### Finding the biaxial strain in the (001) plane at which BaCu2Se2 (I4/mmm) reaches a target volume per atom

For BaCu2Se2 (I4/mmm), we look for the biaxial strain in the (001) plane that brings the volume per atom to 21.391 Å³, allowing a deviation of 0.020 Å³, and we do so by running r2SCAN calculations in VASP. We should keep in mind that runs are possible only at -1.5, -1, -0.5 and 0 %.

Our first run is made at 0 % and returns 21.524 Å³. To correct a value that is too high, we use the fact that stretching a crystal usually gives it more volume. It points to −1 % as the next setting, for which we find 21.276 Å³.

A straight line through the last two runs reaches the target at about −0.54 %. The nearest available setting is −0.5 %, which gives 21.401 Å³. This meets the target of 21.391 Å³ within the tolerance, which brings the search to an end.

It is helpful to see the whole sequence at once, so the table below gives each run described above in the order in which it was carried out.

\begin{tabular}{lr}
\hline
strain (\%) & volume per atom (Å³) \\
\hline
0 & 21.524 \\
-1 & 21.276 \\
-0.5 & 21.401 \\
\hline
\end{tabular}